At what biaxial strain in the (10-10) plane does the volume per atom of TaNbCN (P3m1) reach 13.611 Å³, within 0.020 Å³? Calculations with PET-MAD-S 1.6 in UPET are used to answer this. The available settings are limited to -3.6, -2.4, -1.2 and 0 %.

The first run, at -3.6 %, gives 13.296 Å³.

The value so far is too low. Since stretching a crystal usually gives it more volume, the next setting is -2.4 %, which gives 13.385 Å³.

Drawing a straight line through the last two results gives about +0.6 % for the target. We use 0 %, the nearest available setting, and obtain 13.613 Å³.

With this result inside the tolerance, the search is complete after three runs.